Calculations with PBEsol in VASP are made for one candidate at a time to find which of 11 crystals that contain boron has a density of 4.57 g/cm³ to within 0.08 g/cm³.

The mean atomic mass is already known for all candidates and is listed as follows.

```
candidate   structure  mean atomic mass (u)
AlGa2BAs4          Cm                    60
YB6             Pm-3m                    22
B3AsN2          I-4m2                    23
FePtB            Ima2                    87
GaB3P2N2         P3m1                    24
Y2GaBN4            Pm                    39
V5SiB2         I4/mcm                    38
Al3B2As2P3        R3m                    35
Sc3B2N5        I4/mmm                    23
MnCoB4           Pmm2                    26
Al2BAsN4           Cm                    24
```

The choice of candidates follows a trend seen earlier for crystals that contain boron. Where the mean atomic mass is higher, the density is mostly higher as well.

1. MnCoB4 is calculated first and gives 5.72 g/cm³.
2. Too high. Moving to a lower mean atomic mass, B3AsN2 (23 u) is calculated and yields 4.62 g/cm³.

This is the crystal that was looked for, and the search ends.